The task is to pick, from 10 crystals of space group C2, a crystal whose band gap is 3.541 eV, within 0.100 eV. The band gap is computed with r2SCAN in the unnamed plane-wave code, one candidate after another. The table below lists the mean nearest-neighbour distance of each candidate, as known from earlier calculations.

```
candidate,mean nearest-neighbour distance (Å)
Cu4AgSn,2.612
Ga2CuAgTe2S2,2.429
HfSi5Ge6,2.422
TiNbSi3Ge,2.558
Au5Sn,2.912
YTiTa2O8,1.952
Zn2Si2AsP3,2.295
TiSn2O6,1.917
Zn2Ge2SbP3,2.381
Si4GeC3O16,1.470
```

Among crystals of space group C2, the earlier results show a trend: a larger mean nearest-neighbour distance mostly comes with a smaller band gap. This tells us where to look. The first candidate is Zn2Si2AsP3, with a band gap of 1.492 eV. That falls short, so the next candidate is YTiTa2O8, with a smaller mean nearest-neighbour distance of 1.952 Å. Its result is 0.698 eV. YTiTa2O8 does not follow the rule of thumb: its result is further from the target. So other factors besides the mean nearest-neighbour distance play a role. Since the result is too low, I moved to a crystal with a smaller mean nearest-neighbour distance, namely Si4GeC3O16 (1.470 Å), which gives 6.241 eV. This is too high. Going to a larger mean nearest-neighbour distance leads to TiSn2O6, at 1.917 Å, which gives 3.502 eV. With this result the crystal counts as a match for 3.541 eV, and no further candidates need to be checked.